**Target mean nearest-neighbour distance for W3MoTeS7 (single layer) and the biaxial strain in its plane that gets there**

This search looks for the biaxial strain in its plane giving W3MoTeS7 (single layer) a mean nearest-neighbour distance of 2.4352 Å, with a tolerance of 0.0010 Å. Each run is a GFN1-xTB calculation in tblite 0.8.0. Worth bearing in mind that runs are limited to -2.4, -1.2, 0, +1.2 and +2.4 %.

Starting at 0 %, the result is 2.4422 Å. -1.2 % was chosen next because stretching a crystal usually moves its atoms apart and the last value was too high. It comes out at 2.4356 Å. That is within the tolerance of the target, so the search stops here after two runs.